This search runs through 13 crystals of space group Pnma one by one. It stops at a density of 4.8 g/cm³, within 0.2 g/cm³. All calculations use MACE-MPA-0 in MACE 0.3.16. The table below gives the known mean atomic mass of each candidate.

```
candidate  mean atomic mass (u)
NaSbO3                       39
CdSnO3                       56
Li2HClO                      13
FeAs                         65
VGe2                         65
ZrAu4                       176
MgNi2P                       43
LaLuO3                       72
GaSnBO4                      38
Mg2SnS4                      42
MgSiO3                       20
NiGe                         66
LiMnPO4                      22
```

Among crystals of space group Pnma, a higher mean atomic mass mostly goes with a higher density. Earlier results show this. The choice of candidate follows it.

The search starts with NiGe. The result is 7.9 g/cm³.

The result is too high. Next is GaSnBO4, with a lower mean atomic mass (38 u). It gives 4.9 g/cm³.

This crystal meets the target of 4.8 g/cm³. The search stops.